### A crystal with the target minimum direct gap among crystals of space group P6_3/mmc

I looked for a crystal among 12 crystals of space group P6_3/mmc with a minimum direct gap of 0.61 eV, within 0.10 eV, calculating the minimum direct gap for one candidate at a time with PBEsol in Quantum ESPRESSO.

Each candidate's formation energy was already available from earlier calculations. I list them here.

| candidate | formation energy (eV/atom) |
|---|---|
| Zn2GaInO5 | -1.6673 |
| YAuO2 | -2.2778 |
| CaHCl | -1.5252 |
| GaCuS2 | -0.3933 |
| SrIF | -2.9215 |
| LiInC | 0.6714 |
| CrBeN2 | -0.8021 |
| K2LiAs | -0.4173 |
| LiNbO2 | -2.5120 |
| Ba3ReH7 | -0.4022 |
| KTaO2 | -2.1882 |
| VZn3N3 | -0.2549 |

To choose among the candidates, I relied on earlier results for crystals of space group P6_3/mmc: in these, the minimum direct gap is mostly smaller where the formation energy is higher.

The first candidate is Zn2GaInO5, whose minimum direct gap comes out as 1.24 eV. Since the result exceeds the target, the next candidate has a higher formation energy. I took CrBeN2 (-0.8021 eV/atom) and obtained 1.56 eV. Against the rule of thumb, CrBeN2 moved the result away from the target. The formation energy evidently does not determine the outcome alone, and the search continued. Since the result exceeds the target, the next candidate has a higher formation energy. I took VZn3N3 (-0.2549 eV/atom) and obtained 0.46 eV. Drawing a straight line through the two most recent results gives a formation energy of roughly -0.3295 eV/atom. I therefore calculated GaCuS2 (-0.3933 eV/atom), the nearest candidate left, and obtained 0.52 eV. That is within the tolerance of the target, and I stopped the search at this crystal.